Search among crystals that contain tin for a set refractive index

This entry records a search among 12 crystals that contain tin for one with a refractive index of 2.925, within 0.030. Candidates are calculated one after another with r2SCAN, using the unnamed code.

The band gap of each candidate, known from earlier calculations, is listed below.

| candidate | band gap (eV) |
|---|---|
| Si2GeSnO8 (P1) | 3.9 |
| ZnIn2SnO6 (R3) | 1.9 |
| Si2SnN4 (Pm) | 2.6 |
| Mg2GeSnAsP3 (P1) | 1.7 |
| Cs2SnF6 (Fm-3m) | 6.8 |
| Sr4SnPbO8 (C2/m) | 2.6 |
| GeSn3O8 (Immm) | 1.8 |
| SiGeSn2O8 (C2) | 3.4 |
| HfSn3O8 (P-42m) | 2.5 |
| SnS2 (I-42d) | 2.3 |
| GeSnO4 (P2/c) | 2.4 |
| SrLi2SnS4 (I-42m) | 3.0 |

For crystals that contain tin, previous results suggest that the refractive index is mostly lower when the band gap is larger, and the candidates are chosen with this in mind.

The first candidate is Si2GeSnO8, with a refractive index of 1.609. Too low, so Mg2GeSnAsP3 is chosen next for its smaller band gap of 1.7 eV. Its result is 2.941. The search is complete after two runs, as this is the crystal sought.